Calculations with PBE in VASP are used to determine the biaxial strain in the (0001) plane at which ZrSiC2 (P6_3mc) reaches a minimum direct gap of 1.038 eV, allowing a deviation of 0.010 eV. Structural relaxation had been performed earlier with PBEsol, and the resulting crystal structures were used as they were. Calculations are available only at -2.4, -1.2, 0, +1.2 and +2.4 %, so the answer can be given only in terms of these settings.

Starting at 0 %, the first run returns 0.909 eV. The value lies below the target, but one run alone cannot show which way to go, and a second run at -1.2 % therefore follows. It gives 0.863 eV.

Drawing a straight line through the two most recent runs places the target at roughly +3.4 %, so the next run is made at the nearest available setting, +2.4 %, and gives 1.037 eV. With this value inside the tolerance, the search is complete, having taken three runs in total.

The complete sequence of runs set out above is given in the table below, from the first calculation to the last.

```
strain (%)  minimum direct gap (eV)
0                             0.909
-1.2                          0.863
2.4                           1.037
```